Target: static permittivity of ZnS (zinc blende) equal to 9.25 (tolerance 0.06). Varied: pressure. Method: PBE, Quantum ESPRESSO 7.5. The permitted settings are 0, 1.5, 3 and 6 GPa. No other values can be requested.

Run 1: 0 GPa, result 9.41. After the first run, at a boundary setting, the value exceeded the target. The search continues on the one remaining side with 3 GPa, which yields 8.89. A straight line through the last two runs reaches the target at about 0.9 GPa. The nearest available setting is 1.5 GPa, which gives 9.13. Between 0 GPa and 1.5 GPa, which are neighbours in the set of settings, the result crosses 9.25 without coming within the tolerance. Closest: 1.5 GPa, 9.13. Estimated position of 9.25 by linear interpolation: about 0.9 GPa.